Which of 12 crystals of space group P4/mmm has a density of states near the Fermi level of 0.20 states/eV per atom, to within 0.03 states/eV per atom? We calculate the density of states near the Fermi level with revTPSS in VASP, one candidate at a time. The crystal structures had been relaxed beforehand with a different method, r2SCAN.

The candidates and their known mean atomic masses are as follows.

| candidate | mean atomic mass (u) |
|---|---|
| MnFe2NiPt2 | 102.58 |
| NbPb2BiO6 | 81.23 |
| K2HfMoO6 | 44.86 |
| K2ZrMoO6 | 36.14 |
| WMoO6 | 46.97 |
| MgZnS2 | 38.45 |
| Hg2TeS | 140.21 |
| MnCoPd6 | 94.05 |
| TaCo2Rh | 100.43 |
| Mg2ZnHgO4 | 47.32 |
| Ru2SiGe | 75.71 |
| K2TiMoO6 | 31.80 |

We choose with a rule drawn from earlier results for crystals of space group P4/mmm: a higher mean atomic mass mostly means a higher density of states near the Fermi level.

We start with TaCo2Rh, whose density of states near the Fermi level comes out as 0.73 states/eV per atom.

The value exceeds the target, so we turn to a crystal with a lower mean atomic mass. For K2HfMoO6, at 44.86 u, the result is 0.10 states/eV per atom.

A linear estimate based on the last two results suggests a mean atomic mass of about 53.68 u. We therefore calculate Mg2ZnHgO4, whose mean atomic mass of 47.32 u is the nearest remaining, and find 0.10 states/eV per atom.

That is too low, so next we take a crystal with a higher mean atomic mass: Ru2SiGe, whose mean atomic mass is 75.71 u. It gives 0.16 states/eV per atom.

The linear estimate from the last two results places the target near a mean atomic mass of 94.64 u. The closest remaining candidate is MnCoPd6, at 94.05 u, which yields 0.91 states/eV per atom.

A straight line through the last two results puts the target at a mean atomic mass of about 76.69 u. Of the candidates left, NbPb2BiO6 comes nearest (81.23 u), and it gives 0.20 states/eV per atom.

Since the result lies within the tolerance, this is the crystal sought and no further candidates need checking.